## Finding a crystal with a specified minimum direct gap among crystals that contain oxygen

Among 10 crystals that contain oxygen, we seek one with a minimum direct gap of 5.696 eV within 0.200 eV. The calculations use PBE+D3 as implemented in Quantum ESPRESSO, one candidate at a time. The geometries come from an earlier relaxation with PBEsol. Each candidate is listed with its known mean atomic mass.

| candidate | structure | mean atomic mass (u) |
|---|---|---|
| In2SiGeO7 | Cm | 40.2 |
| SiGeO4 | P-42_1m | 27.5 |
| Mg2SiO4 | P-3m1 | 20.1 |
| SiO2 | P3_221 | 20.0 |
| Ge2SnO6 | C222 | 40.0 |
| Al2O3 | R-3 | 20.4 |
| GaInO3 | R32 | 46.5 |
| MgPbO2 | P4/nmm | 65.9 |
| Mg2SiO4 | Pnma | 20.1 |
| CO2 | P6_222 | 14.7 |

Among crystals that contain oxygen, those with a higher mean atomic mass mostly have a smaller minimum direct gap, according to earlier results. The search uses this trend. We start with MgPbO2, which gives 1.823 eV. The result undershoots. A lower mean atomic mass should help, so we take SiGeO4 (27.5 u). It returns 3.047 eV. The value lies below the target, so we move to a lower mean atomic mass. CO2 has 14.7 u and gives 6.384 eV. A straight line through the last two results puts the target at a mean atomic mass of about 17.3 u. Among the remaining candidates, SiO2 comes nearest, at 20.0 u. It gives 6.028 eV. A linear estimate from the last two results suggests a mean atomic mass near 24.9 u. The closest remaining candidate is Al2O3, with 20.4 u. Its result is 5.827 eV. With this result inside the tolerance, the search identifies this crystal and stops.